### Finding the thickness of a film with (110) faces that gives AlCu (P4/mmm) the wanted work function

Our question is this: which thickness of a film with (110) faces brings the work function of AlCu (P4/mmm) to 4.559 eV, to within 0.002 eV? To find out, we run calculations with PBEsol in GPAW. We can only run the calculations at the following settings: 5.9, 7.9, 9.8 and 11.8 Å. Values in between are not available.

Our first run is at 9.8 Å. It gives 4.554 eV. Too low. To see which way the value moves, we need a second run, this time at 11.8 Å. It gives 4.560 eV. This falls within the tolerance, so the search is finished.